The question is at which pressure the linear thermal expansion coefficient at 300 K of AlIr (CsCl type) reaches 7.34 ×10⁻⁶/K, within 0.07 ×10⁻⁶/K. It is answered by PBEsol calculations in Quantum ESPRESSO. Only the settings 0, 2.5, 5 and 10 GPa can be used for the runs.

A first run at 0 GPa gives 7.74 ×10⁻⁶/K. Too high a value was returned by the first run, made at an extreme setting. This left settings on a single side, of which 5 GPa was taken next. It gave 6.95 ×10⁻⁶/K. Linear estimation from the last two runs points to about 2.5 GPa, so 2.5 GPa is used as the nearest setting. This yields 7.32 ×10⁻⁶/K. The result lies close enough to the target, and no further runs are needed. In total, three runs were made.